To find the share of In replaced by Pb at which the lattice parameter b of InS (Pnnm) comes to 11.3925 Å, give or take 0.0700 Å, I did a series of r2SCAN+rVV10 runs in the unnamed code. Runs are possible at 0, 6.25, 12.5 and 25 % and at no other settings.

I started at 6.25 %, which gives 10.9130 Å. Too low so far. With only one point the direction is unclear, so the second run is at 25 %, giving 11.5999 Å. The results at 6.25 % and 25 % fall on either side of the target. A run at 12.5 % gives 11.2479 Å. Result of the search: no setting fits. 11.3925 Å falls between the results for the neighbouring settings 12.5 % and 25 %, outside the tolerance of both. Closest is 12.5 % (11.2479 Å). A straight line through the two results crosses the target at about 17.6 %.